## Screening crystals that contain beryllium for a target longitudinal speed of sound

In this protocol the longitudinal speed of sound of 12 crystals that contain beryllium is calculated one crystal after the other with PBEsol in VASP until one of them reaches 5.65 km/s within 0.30 km/s. Values of the volume per atom from earlier calculations are available for all candidates and are listed below.

```
candidate,volume per atom (Å³)
ZnBeGe2As2P2 (C2),19.682
Be3CdTe4 (Cm),24.942
TaBeSi (P6_3/mmc),12.602
MgBe3Te4 (P-43m),24.793
Be4Te3Se (P-43m),20.753
Be2C (antifluorite),6.698
BeAg2GeS4 (I-42m),19.185
ZnBeS2 (P-4m2),16.599
Be4TeSe3 (P-43m),18.183
BeCd3Te4 (P-43m),30.776
BeAg2SnS4 (I-42m),20.497
Be4SO3 (P-43m),8.564
```

Earlier results for crystals that contain beryllium show that those with a larger volume per atom mostly have a lower longitudinal speed of sound, and this guides the choice of the next candidate.

The search starts with BeAg2GeS4, whose longitudinal speed of sound is calculated to be 4.88 km/s. Because the last result is too low, we move to Be4TeSe3, whose volume per atom of 18.183 Å³ is smaller. The calculation yields 5.52 km/s. Since the value falls inside the tolerance, the search ends here with this crystal as the one sought.